Calculations with PBE in VASP determine the minimum direct gap of 14 crystals that contain titanium, one at a time, until one comes to 4.599 eV, within 0.100 eV.

Earlier calculations give the mean nearest-neighbour distance for every candidate, as listed below.

| candidate | mean nearest-neighbour distance (Å) |
|---|---|
| HfTi2Pb3O9 (P-3m1) | 2.1117 |
| CaTiTeO2 (P4/mmm) | 2.3437 |
| Ba2TiSi2O8 (P4bm) | 1.8035 |
| Rb2TiF6 (P-3m1) | 2.1533 |
| Li4TiO4 (Cmcm) | 1.8950 |
| PbTiO3 (I4/mcm) | 2.1324 |
| SrTiCu2Se4 (Ama2) | 2.5293 |
| SrHfTiSnO6 (F-43m) | 2.1569 |
| Sr2TiPbO6 (Amm2) | 2.0751 |
| SrZrTiPbO6 (Pmm2) | 2.0683 |
| CsLaTi2O6 (P4/mmm) | 2.1524 |
| ZrTi3O8 (P2) | 1.9029 |
| Sr2TiSnO6 (Fm-3m) | 2.1512 |
| TiZnBi2O6 (Amm2) | 1.9395 |

Earlier results for crystals that contain titanium show that those with a larger mean nearest-neighbour distance mostly have a smaller minimum direct gap. This trend guided the choice of candidates.

1. A first calculation for SrHfTiSnO6 yields 2.539 eV.
2. This is too low, so a crystal with a smaller mean nearest-neighbour distance is next: Li4TiO4, at 1.8950 Å. It gives 4.607 eV.

The search ends with this crystal, which meets the target of 4.599 eV after two runs.